A maximum zone-centre phonon frequency without LO shift of 370 cm⁻¹, to within 6 cm⁻¹, is the aim of a search among 11 crystals that contain nickel. Candidates are calculated one at a time with EAM in LAMMPS. For every candidate, the mean atomic mass is already available, as listed below.

```
candidate	mean atomic mass (u)
Co3NiPt (P3m1)	86.11
CoNiCu (C2/m)	60.39
FeNi4 (C2/m)	58.12
CoNi6Pt (Fm-3m)	75.77
CoNi2Pt (R-3m)	92.85
CoNiPt2 (I-4m2)	126.95
CoNi2Pd (R3m)	70.68
Al2Co3Ni2Cu3 (Pm)	53.88
Al3Ni (Pmmm)	34.91
Co2NiPt (Pmmm)	92.91
NiPt (CsCl type)	126.89
```

For crystals that contain nickel, a higher mean atomic mass has mostly been found together with a lower maximum zone-centre phonon frequency without LO shift. The next candidate is chosen on this basis.

The search starts with CoNi2Pd, giving 295 cm⁻¹. As the value is too low, Al3Ni is calculated next, its mean atomic mass being lower at 34.91 u. The result is 371 cm⁻¹. With this result, the search is concluded. This crystal meets the target.